**Finding the pressure that gives Co3Ni5B4 (Amm2) the wanted volume per atom**

This entry tracks the search for the pressure that brings the volume per atom of Co3Ni5B4 (Amm2) to 8.683 Å³, within 0.010 Å³, using MACE-MPA-0 calculations in MACE. Keep in mind that results exist only at 0, 2, 4, 6 and 8 GPa.

Starting at 0 GPa, we get 8.761 Å³. The value so far is too high. Since pressure lowers the volume per atom, the next setting to try is 2 GPa, which gives 8.690 Å³. It is within the tolerance, so the search is done after two runs.